Using CHGNet 0.3.0 in the chgnet package, I searched for the biaxial strain in the (0001) plane at which Y2AlInN4 (P3m1) has a density of 4.921 g/cm³, with a tolerance of 0.005 g/cm³. In practice, runs were possible at the following settings and no others: -1, -0.5, 0, +0.5 and +1 %.

The first run, at 0 %, gives 4.874 g/cm³. It is known that stretching a crystal usually lowers its density. As the result up to this point was too low, this pointed towards −0.5 %, which gave 4.897 g/cm³.

A linear estimate from the last two runs puts the target at roughly −1.02 %, so the next run was at −1 %, the closest setting available. It gives 4.922 g/cm³. As this falls within the tolerance, no further runs were needed.